At which biaxial strain in the (10-10) plane does ScGaIn2O6 (R3) reach a density of 6.146 g/cm³, within 0.020 g/cm³? We answer that by running SevenNet-l3i5 calculations in SevenNet. The runs are limited to -3, -1.5, 0, +1.5 and +3 %, with nothing in between.

Our first run is at 0 %, and it comes out at 6.040 g/cm³.

So far the result is too low. The physics helps here: stretching a crystal usually lowers its density. Following that, we pick -3 %, which comes out at 6.234 g/cm³.

A straight line through the last two runs hits the target at about -1.6 %. The nearest setting we can use is -1.5 %, which gives 6.136 g/cm³.

That lands inside the tolerance around the target of 6.146 g/cm³, so we stop.